Calculations with PBE in VASP 6.6.1 are used to establish the thickness of a film with (10-10) faces that gives Ta2C (CdI2 type) a density of states near the Fermi level of 1.009 states/eV per atom, to within 0.020 states/eV per atom. The available settings are restricted to 5.4, 8.1, 10.8 and 13.5 Å.

The first run, at 8.1 Å, gives 0.857 states/eV per atom. This is too low. Since one run does not show which direction to take, a second run is made at 10.8 Å, giving 0.700 states/eV per atom. The change moved the value away from the target. A run on the other side, at 5.4 Å, gives 1.000 states/eV per atom. The target of 1.009 states/eV per atom is thus reached within the tolerance, and the search ends here.